We want the biaxial strain in the (100) plane at which the volume per atom of Zn2SiGeN4 (P2_1) comes to 11.37 Å³, give or take 0.04 Å³, and we are finding it with PET-OMat-S in UPET. The available settings are 0, +1.5, +3 and +4.5 %, and nothing in between can be run.

First up is the run at 0 %, which gives 11.14 Å³. So far the result is too low. Since stretching a crystal usually gives it more volume, we moved to +1.5 % next, and that gave 11.38 Å³. This meets the target of 11.37 Å³ within the tolerance, and the search is finished.